Determination of the biaxial strain in the plane normal to [001] that sets the pressure of Ge2Sb2Te5 (P-3m1)

Target: a pressure of 0.51 GPa for Ge2Sb2Te5 (P-3m1), within 0.10 GPa. Variable: biaxial strain in the plane normal to [001]. Method: PBEsol in the unnamed plane-wave code. Only the settings -1.81, -1.51, -0.89 and +2.15 % are accessible to the calculations.

A first calculation at +2.15 % gives −1.12 GPa. With the result too low, the search turns to the side indicated by physics: stretching a crystal lowers the pressure in it. Accordingly, −0.89 % is run next and returns 0.51 GPa. With this result inside the tolerance of the target, the search is complete.